**Target pressure for Cu3SbS4 (I-42m): a scan over uniaxial strain along z**

The aim is to find the uniaxial strain along z at which the pressure of Cu3SbS4 (I-42m) reaches -1.7 GPa, within 0.1 GPa. Calculations with PBEsol in the unnamed plane-wave code answer this. Only the settings +0.75, +1.5, +2.25 and +3 % were available for the runs.

The starting point is +3 %. It gives -2.3 GPa. The value obtained so far is too low. Since stretching a crystal lowers the pressure in it, the search moves to +1.5 %. This run gives -1.2 GPa. A straight line through the last two runs reaches the target at about +2.18 %. The nearest available setting is +2.25 %. It gives -1.7 GPa. This value meets the target of -1.7 GPa within the tolerance. The search is complete.